Which of 15 crystals that contain nitrogen has an elastic constant C13 of 28.27 GPa within 3.00 GPa? To answer this, the elastic constant C13 was calculated candidate by candidate using PBE+D3(BJ) in VASP 6.6.1. The candidates and their volumes per atom, as obtained in earlier calculations, are as follows.

```
candidate,structure,volume per atom (Å³)
CdSiN2,R3m,12.202
ZnGeN2,R3m,11.691
InBSbN,P-6m2,19.171
Zn2BrN,P3m1,17.740
NbSbN2Cl2,R3m,17.342
Zn2IN,P3m1,19.599
GaN,wurtzite,11.518
InBPN,R3m,13.792
InBAsN,P-6m2,18.262
ZnSiN2,P3m1,10.496
Hf2BrN2Cl,R3m,17.521
Zr2BrN2Cl,R3m,17.867
LiAsNF,R3m,12.146
ZrHfI2N2,R3m,20.427
Zn2NCl,R3m,16.592
```

Earlier results for crystals that contain nitrogen show that those with a larger volume per atom mostly have a lower elastic constant C13. This trend guided the choice of candidates.

For InBPN, the first candidate, the calculated elastic constant C13 is 61.27 GPa. Since the value exceeds the target, NbSbN2Cl2 was taken next because of its larger volume per atom of 17.342 Å³. The result is 29.38 GPa. This crystal is the one sought, and the search ends after two runs.